### Search among crystals of space group I4/mcm for a crystal with a given density

The aim is to find, among 13 crystals of space group I4/mcm, a crystal whose density is within 0.2 g/cm³ of 4.1 g/cm³. Each candidate is calculated in turn with CHGNet 0.3.0 in the chgnet package. The table gives the known mean atomic mass of each candidate.

| candidate | mean atomic mass (u) |
|---|---|
| ZnPbTe2 | 131.94 |
| CrSb2 | 98.51 |
| SrTiO3 | 36.70 |
| MnSn2 | 97.45 |
| Zr2Ni | 80.38 |
| Zr2Si | 70.18 |
| Nb5Si3 | 68.60 |
| CaMnF4 | 28.50 |
| AlTlH4 | 39.23 |
| La3In4Ge | 118.58 |
| CoGe2 | 68.06 |
| SrMnF4 | 36.43 |
| SrZrO3 | 45.37 |

Since earlier results for crystals of space group I4/mcm show that a higher mean atomic mass mostly goes with a higher density, the choice follows this trend.

The search begins with CrSb2, with a density of 8.2 g/cm³. Since the result is too high, we turn to a lower mean atomic mass and take CaMnF4 (28.50 u). It gives 3.5 g/cm³. A straight line through the last two results puts the target at a mean atomic mass of about 37.44 u. Of those left, SrTiO3 (36.70 u) comes nearest and gives 5.0 g/cm³. From the last two results, a straight line suggests a mean atomic mass of about 31.78 u. SrMnF4, with 36.43 u, is nearest among the rest and gives 4.0 g/cm³. It is thus the crystal sought, identified after four runs.